Question: which of 12 crystals that contain nitrogen has an effective electron mass of 0.171 mₑ, within 0.020 mₑ? We calculate the effective electron mass one candidate at a time, using LDA in SIESTA. The geometries come from an earlier relaxation with rev-vdW-DF2.

Earlier calculations give the band gap of each candidate. The table below lists them.

```
candidate         band gap (eV)
AlB5P2N4 (P3m1)            0.73
AlB5P3N3 (P-6m2)           0.55
AlB3PN3 (Imm2)             1.04
B2SbN3 (C2/m)              0.57
GaB5P3N3 (P-6m2)           0.59
ScB7N8 (Cmm2)              1.54
BN (P-6m2)                 4.17
AlGaB2N4 (Pmm2)            2.36
AlB3P2N2 (P3m1)            0.62
Al2PN (P-6m2)              0.36
AlB3AsN3 (Imm2)            0.97
AlB3As2N2 (Pmm2)           0.36
```

Earlier results for crystals that contain nitrogen show a trend. Those with a larger band gap mostly have a larger effective electron mass. We use this to guide the choice.

We start with B2SbN3. The result is 0.553 mₑ.

This is too high. So we pick a crystal with a smaller band gap: Al2PN, at 0.36 eV. It gives 0.157 mₑ.

This crystal meets the target of 0.171 mₑ within the tolerance. We stop here, after two runs.